At what biaxial strain in the (001) plane does the minimum optical phonon frequency of InWO4 (Cmmm) reach 121.53 cm⁻¹ within 0.20 cm⁻¹? Runs with PET-MAD-S 1.6 in UPET 0.3.1 settle this. Calculations are available only at 0, +1, +2 and +3 %, so the answer must be chosen from these settings.

A first calculation at 0 % yields 101.77 cm⁻¹.
A value below the target at the extreme first setting leaves only the settings on one side. Of these, +1 % comes next and yields 117.33 cm⁻¹.
A further step in the same direction, to +3 %, gives 121.50 cm⁻¹, the last one having fallen short of the target.
The result is within the tolerance, which ends the search after three runs.